# Tuning the volume per atom of Ba2CaAs2 (Cmc2_1) by adjusting the biaxial strain in the (001) plane

For Ba2CaAs2 (Cmc2_1), the aim is a volume per atom of 36.900 Å³ within 0.060 Å³. The biaxial strain in the (001) plane is varied, and each setting is calculated with PET-MAD-S 1.6 in UPET. Only the settings 0, +1.2, +2.4 and +3.6 % were available for the runs.

The initial setting is 0 %, and it gives 36.084 Å³.

With the value too low, the choice of the next setting follows from the fact that stretching a crystal usually gives it more volume. Accordingly, +2.4 % is tried next, and it yields 36.873 Å³. The search is therefore complete after two runs.